This search asks which share of P replaced by As gives Al5InP6 (Cm) a lattice parameter c of 6.79 Å, with a tolerance of 0.01 Å. The answer comes from a series of calculations with MACE-MPA-0+D3(BJ) in MACE. Only 0, 33.3, 50, 83.3 and 100 % are available as settings for the runs, and any answer must be chosen from among them.

At 83.3 %, the starting point of the search, the result is 6.98 Å. The value is above the target. Since one run does not show the direction, we try 100 % next and get 7.03 Å. A straight line through the last two runs reaches the target at about 20 %. The nearest setting available is 33.3 %, and it gives 6.83 Å. That step helped, though not enough. Going further, to 0 %, we get 6.77 Å. No setting hits the target 6.79 Å within the tolerance. It lies between the results for 0 % and 33.3 %, two neighbouring settings, and 0 % is the nearer of them, with 6.77 Å. A straight line between those two results would meet the target at about 11 %.